## Thickness of a film with (110) faces as a control on the density of states near the Fermi level of LiBi (P4/mmm)

We sought the thickness of a film with (110) faces at which the density of states near the Fermi level of LiBi (P4/mmm) reached 0.39 states/eV per atom to within 0.01 states/eV per atom, using r2SCAN+SOC calculations in VASP. The geometries used here came from an earlier relaxation with PBEsol. Only the settings 7.1, 11.8, 16.5 and 21.3 Å were accessible to the calculations.

The search began at 16.5 Å, with a result of 0.29 states/eV per atom.

The result fell short of the target. To find the direction, a second run followed at 21.3 Å, which gave 0.25 states/eV per atom.

Reversing direction, we ran at 11.8 Å, with a result of 0.39 states/eV per atom.

This was within the tolerance, and the search ended after three runs.